This search determines the uniaxial strain along z that gives BAs (zinc blende) a pressure of -2.12 GPa within 0.20 GPa. Each run is an r2SCAN calculation in the unnamed code. No runs can be made at settings other than +0.5, +1, +1.5, +2, +2.5 and +3 %.

The first run, at +1 %, gives -1.37 GPa. The last result is too high. Given that stretching a crystal lowers the pressure in it, the search moves to +2 %. This setting yields -2.68 GPa. A straight line through the last two runs reaches the target at about +1.57 %. The nearest available setting is +1.5 %, which gives -2.03 GPa. With this result the target of -2.12 GPa is met within the tolerance, after three runs in total.

The table lists the runs above in the sequence in which they were made.

| strain (%) | pressure (GPa) |
|---|---|
| 1 | -1.37 |
| 2 | -2.68 |
| 1.5 | -2.03 |